### The share of P replaced by As at which NbP (I4_1md) reaches a set volume per atom

The volume per atom of NbP (I4_1md) depends on the share of P replaced by As. The aim is a value of 16.914 Å³, within 0.090 Å³. The runs use PBE in the unnamed plane-wave code. Calculations are available only at 0, 25, 50, 75 and 100 %.

The search starts at 75 %. The result is 17.286 Å³. The result is too high. A single run cannot show the direction. The next run is at 100 %, and it gives 17.720 Å³. The last two runs define a straight line. It meets the target at about 54 %. The next run is at 50 %, the nearest available setting, and gives 16.857 Å³. This is within the tolerance. The search ends here.